A search over crystals that contain tungsten for a given elastic constant C33

The question here is which of 11 crystals that contain tungsten has an elastic constant C33 of 454.61 GPa, within 10.00 GPa. The elastic constant C33 is calculated with r2SCAN in the unnamed code, one candidate at a time.

From earlier calculations, the volume per atom of each candidate is already known. Here they are:

| candidate | volume per atom (Å³) |
|---|---|
| WSiGe (P4/nmm) | 14.2 |
| WO2 (rutile) | 11.0 |
| WB (I4_1/amd) | 10.3 |
| Al5RhWMo (P4/mmm) | 14.8 |
| ZrAl2W3C2 (P3m1) | 14.0 |
| Ta2VWC2 (P3m1) | 12.7 |
| Ti2Al5W (P4/mmm) | 15.5 |
| TaW2 (I4/mmm) | 16.5 |
| W2N (P-31m) | 12.3 |
| Cu2PtW (P4/mmm) | 13.8 |
| Al5CuWMo (P4/mmm) | 14.5 |

Among crystals that contain tungsten, a larger volume per atom has mostly gone with a lower elastic constant C33 in earlier results. That helped decide which candidate to try. The first calculation, for Ti2Al5W, gave 222.28 GPa. Since the result is below the target, I moved to a smaller volume per atom and took W2N (12.3 Å³), which gave 450.30 GPa. Since that is close enough to 454.61 GPa, this crystal is the one the search was meant to find, and the search ends after two runs.